## Matching a wanted band gap within crystals that contain caesium

Among 12 crystals that contain caesium, one with a band gap of 2.37 eV, within 0.20 eV, is sought. Candidates are calculated one at a time with PBE+D3 in GPAW. The crystal structures were relaxed beforehand with PBE. The mean atomic mass of each candidate is already known:

```
candidate            mean atomic mass (u)
Cs2Zn3TeN2 (P6/mmm)                  77.2
CsLuS2O8 (C2/m)                      41.7
Cs2LiLaCl6 (Fm-3m)                   62.4
Cs2CdAu4S4 (Ibam)                   117.7
Cs2LiLaI6 (Fm-3m)                   117.3
CsPbCl2F (Cmmm)                      86.0
Cs2AgBi (Cmcm)                      145.7
Cs2LiBi (Cmcm)                      120.4
Cs2SnI6 (Fm-3m)                     127.3
CsSbH2O4 (P2_1)                      40.1
Cs4LiAgBi2 (C2/m)                   133.1
Cs4LiAgBi2 (Amm2)                   133.1
```

Among crystals that contain caesium, those with a higher mean atomic mass have mostly had a smaller band gap in earlier results, and the choice of candidates follows this.

First candidate: Cs4LiAgBi2 (Amm2), giving 0.62 eV.

Since the value is too low, the search moves to a lower mean atomic mass: CsPbCl2F (86.0 u), giving 2.36 eV.

The value falls inside the tolerance, so the search stops with this crystal.